The question here is at which strain along [001] under uniaxial stress the volume per atom of Si3GeO8 (Pmmm) reaches 8.258 Å³, within 0.005 Å³. We answer it with CHGNet 0.3.0+D3(BJ) calculations in the chgnet package. The settings we can run are -1.5, -1, -0.5 and 0 %, and those are the only ones available to us.

Starting at 0 %, we get 8.292 Å³. Here the physics tells us where to go: stretching a crystal usually gives it more volume. Our value is too high, so we step to -1 % and get 8.227 Å³.

Putting a straight line through the last two results puts the target at roughly -0.52 %. The closest setting is -0.5 %, and there we get 8.259 Å³. Close enough, so no further runs are needed.